Among 15 crystals that contain indium, a crystal with an estimated Vickers hardness within 0.2 GPa of 3.8 GPa is sought. Each candidate is calculated in turn with SevenNet-l3i5, using SevenNet. Values of the bulk modulus for all candidates were available from earlier calculations and are collected below.

```
candidate            bulk modulus (GPa)
Ga2InAs2N (P3m1)                     63
AlGa2InSb3As (Cm)                    42
In3SbAs2 (P3m1)                      43
Ga2In2SbP3 (Cm)                      56
AlIn5Sb2As4 (Pmm2)                   47
In2AsN (P-4m2)                       74
Al2GaIn5P8 (Fmm2)                    64
Ga3InN4 (P-43m)                     159
Ga2InAsP2 (Cm)                       61
InSb (wurtzite)                      36
Al3InSb2As2 (Pmm2)                   53
GaIn3Sb2P2 (R3m)                     42
Al3GaIn2Sb3As3 (Cm)                  51
Al4InSb5 (Cm)                        43
Al4In4Sb3AsP4 (Cm)                   54
```

Earlier results for crystals that contain indium show that those with a higher bulk modulus mostly have a higher estimated Vickers hardness. This trend guides the choice of candidates.

1. Starting with In3SbAs2, the result is 2.6 GPa.
2. This lies below the target. With its higher bulk modulus of 56 GPa, Ga2In2SbP3 is calculated next and gives 4.6 GPa.
3. A linear estimate from the last two results places the target near a bulk modulus of 51 GPa. The closest remaining candidate is Al3GaIn2Sb3As3, at 51 GPa, with 3.1 GPa.
4. The value is too low, so we turn to Al4In4Sb3AsP4, whose bulk modulus is higher at 54 GPa. Its result is 3.8 GPa.

Al4In4Sb3AsP4 meets the target with 3.8 GPa, after four runs.